**Search among crystals that contain selenium for a crystal with the wanted band gap**

Which of these 13 crystals that contain selenium comes to a band gap of 1.86 eV within 0.10 eV? Candidates are taken one at a time, with PBEsol+D3(BJ) calculations in SIESTA 5.4.2.

The formation energy of each candidate is known from earlier calculations:

```
candidate	formation energy (eV/atom)
Ca4Te3Se (Pm-3m)	-1.84
Hg2SeS (P3m1)	-0.24
Mg2SeS (P3m1)	-1.35
Zn2SeS (F-43m)	-0.63
Cd4Te2SeS (Cm)	-0.37
Zn5SeS4 (I-4m2)	-0.77
In4Se3S (P3m1)	-0.50
Hg5SeS4 (I-4m2)	-0.28
Zn2SeS (P3m1)	-0.67
Cd2SeS (P3m1)	-0.57
Ga2SeS (P-6m2)	-0.65
MgZnSe2 (P3m1)	-0.84
Na4Mg2Se3S (Fmm2)	-1.12
```

For crystals that contain selenium, earlier data show a smaller band gap mostly accompanying a higher formation energy. That trend informs which candidate comes next. We begin with Hg2SeS. Its band gap is calculated as 0.00 eV. As the result is below the target, the next candidate should have a lower formation energy. Na4Mg2Se3S, at -1.12 eV/atom, comes out at 2.51 eV. On a straight line through the last two results, the target would lie at a formation energy of roughly -0.89 eV/atom. Among the remaining candidates MgZnSe2 comes closest, with -0.84 eV/atom. It gives 1.82 eV. That is the one. Three runs in all.